The task: find, among 15 point defects in crystals that contain tellurium, a crystal whose maximum gap near the Fermi level equals 0.59 eV to within 0.01 eV. PBE+D3(BJ) calculations in GPAW handle one candidate at a time.

The table below lists the change in volume per atom for each candidate, taken from earlier calculations.

| candidate | crystal structure | defect | change in volume (%) |
|---|---|---|---|
| Ga2TeSe | R3m | I-doped, −1% biaxial strain in the (0001) plane, cell of 28 atoms | 0.147 |
| WTeSe | P-6m2 | Bi-doped, cell of 24 atoms | 1.365 |
| GaInTeSe | R3m | 25% Hg, −2.4% biaxial strain in the (0001) plane | -2.929 |
| WMoTeSe3 | P3m1 | Sb-doped, cell of 36 atoms | -0.588 |
| BiSbTeSe2 | R3m | 25% As | -3.165 |
| WMoTe2Se2 | P-6m2 | Bi-doped, cell of 24 atoms | 1.003 |
| Y2Bi2Te3Se3 | Cm | I-doped, cell of 30 atoms | 1.829 |
| MoTeSe | P-6m2 | Sb-doped, cell of 24 atoms | -0.134 |
| WMoTe2S2 | P-6m2 | Ta-doped, cell of 24 atoms | 0.248 |
| MoTe4Br | P-1 | Cl-doped, cell of 24 atoms | -0.988 |
| PbBi2Sb2Te7 | P3m1 | Mg-doped, cell of 36 atoms | -0.974 |
| Ga2BiSbTe6 | P1 | As-doped, cell of 30 atoms | -2.692 |
| W2TeS3 | P3m1 | P-doped, cell of 24 atoms | -0.719 |
| Ga4TeSe2S | P3m1 | Sn-doped, cell of 32 atoms | 0.889 |
| Ga4TeSe3 | P3m1 | Br-doped, cell of 48 atoms | 0.363 |

To choose candidates, we use a trend from earlier results: among point defects in crystals that contain tellurium, a larger change in volume per atom mostly comes with a larger maximum gap near the Fermi level.

The search begins with GaInTeSe with 25% Hg and obtains 0.48 eV. That is too low, so we take a crystal with a larger change in volume per atom: Cl-doped MoTe4Br, with -0.988 %. It gives 0.22 eV. With Cl-doped MoTe4Br, the value moves the wrong way, which shows that the change in volume per atom is not the only factor. We keep searching. We need a larger change in volume per atom and take I-doped Y2Bi2Te3Se3, with 1.829 %. It returns 0.67 eV. Fitting a straight line to the last two results places the target at a change in volume per atom of about 1.328 %. Bi-doped WTeSe, at 1.365 %, is the closest of those left, and its result is 0.59 eV. This meets the target 0.59 eV, so this crystal is the one we look for. The search ends after four runs.